Finding a crystal with a given minimum optical phonon frequency among crystals with the half-Heusler structure that contain tin

It was to be found which of 12 crystals with the half-Heusler structure that contain tin reaches a minimum optical phonon frequency of 135.2 cm⁻¹, within 4.0 cm⁻¹. For this, the candidates were calculated one at a time with PBEsol, using GPAW 26.7.0.

The table below gives the volume per atom for each candidate, as obtained in earlier calculations.

| candidate | volume per atom (Å³) |
|---|---|
| LiMgSn | 21.410 |
| LuHgSn | 25.950 |
| MgAgSn | 22.212 |
| ScCuSn | 19.347 |
| LuCdSn | 25.438 |
| HfNiSn | 18.360 |
| LuAuSn | 23.500 |
| LiAlSn | 21.717 |
| InNiSn | 19.189 |
| MgZnSn | 21.330 |
| ZrNiSn | 18.579 |
| LuZnSn | 22.058 |

For crystals with the half-Heusler structure that contain tin, a larger volume per atom has been found in earlier results to go mostly with a lower minimum optical phonon frequency. The choice was guided by this.

The search was started with ZrNiSn, which gave 199.6 cm⁻¹.

Too high a result was obtained, and the next candidate, MgAgSn, was picked for its larger volume per atom of 22.212 Å³. Its result is 141.6 cm⁻¹.

To bring the result down, LuAuSn was taken next, as its volume per atom of 23.500 Å³ is larger. It gave 132.7 cm⁻¹.

This agrees with the target of 135.2 cm⁻¹ within the tolerance, and the search was concluded with this crystal. In total, three runs were made.